### Selection of crystals of four elements by formation energy

The objective is to find, among 9 crystals of four elements, a crystal whose formation energy is -1.02 eV/atom within 0.07 eV/atom. Each candidate is calculated separately with PBE+U in VASP.

Each candidate is listed below together with its known mean atomic mass.

```
candidate             mean atomic mass (u)
SrFe2B2O6 (I4/mcm)                    28.8
EuAlRe2C (Cmcm)                      112.7
RbSrFeO3 (Cmce)                       46.2
CaMnInF7 (C2/c)                       34.3
Li6CrCuF12 (R-3)                      19.3
Rb2Mn2Ag4O5 (P2_1/c)                  60.9
CaCr4Ni3O12 (Im-3)                    30.8
LiMn2PbF9 (C2/c)                      38.1
LiTaNiO4 (C2)                         44.4
```

Earlier results for crystals of four elements show that those with a higher mean atomic mass mostly have a higher formation energy. This guides the choice of the next candidate.

Starting with CaMnInF7, the calculation yields a formation energy of -3.21 eV/atom.

With the result too low, a candidate with a higher mean atomic mass is selected, namely EuAlRe2C at 112.7 u. It yields -0.05 eV/atom.

The result lies above the target, so Rb2Mn2Ag4O5 is taken next because of its lower mean atomic mass of 60.9 u. It gives -1.03 eV/atom.

This crystal meets the target of -1.02 eV/atom within the tolerance and is the one sought.